Among 15 crystals of four elements, I looked for one with an effective electron mass of 0.484 mₑ to within 0.030 mₑ, running AM05 in VASP on one candidate after the other. The crystal structures were relaxed with PBEsol beforehand, and these calculations use those geometries. The band gap of each candidate is already known from earlier calculations:

| candidate | structure | band gap (eV) |
|---|---|---|
| RbLaHf2S6 | P4/mmm | 0.4 |
| Sr2NbAlO6 | I4/m | 3.1 |
| KLiNb2O6 | R32 | 1.9 |
| Al2GaBN4 | P3m1 | 3.3 |
| Al2GaIn2N5 | Imm2 | 1.1 |
| Si4GeSn3C8 | R3m | 0.9 |
| CsKMnH6 | F-43m | 2.2 |
| Sr2ZrHfO6 | P4/mmm | 3.4 |
| AlGa4As3P2 | I-4m2 | 1.3 |
| BaSrTi2O6 | P4mm | 1.8 |
| ZrHfSiN4 | I2_12_12_1 | 1.4 |
| Li2WSnO6 | P4/m | 2.2 |
| KScSn2O6 | P4/mmm | 1.6 |
| HfCd2SnO6 | R3 | 2.0 |
| TlPbI2Br | P4/mmm | 1.1 |

For crystals of four elements, earlier results link a larger band gap to a larger effective electron mass in most cases. This is used to pick the next candidate.

1. First up is KScSn2O6. Its effective electron mass comes out at 0.243 mₑ.
2. The last result lies below the target. Going to a larger band gap, the choice is KLiNb2O6 with 1.9 eV, giving 0.483 mₑ.

This is close enough to 0.484 mₑ, and the search ends here after two runs.